# Lattice parameter a of HfWMoN3 (Imm2) as a function of pressure, and where it meets the target

The question here is at which pressure the lattice parameter a of HfWMoN3 (Imm2) reaches 2.8445 Å, within 0.0020 Å. I answered it with PBEsol calculations in the unnamed plane-wave code. Keep in mind that we can run it at 0, 2.5, 5 and 7.5 GPa, and at no other setting.

The first run was at 0 GPa, with a result of 2.8704 Å.

Up to now the value is too high. It is known that pressure usually shortens the lattice parameters. Following that, the search moves on to 5 GPa, where the result is 2.8449 Å. This result is close enough to 2.8445 Å, so no further runs are needed. The search took two runs in total.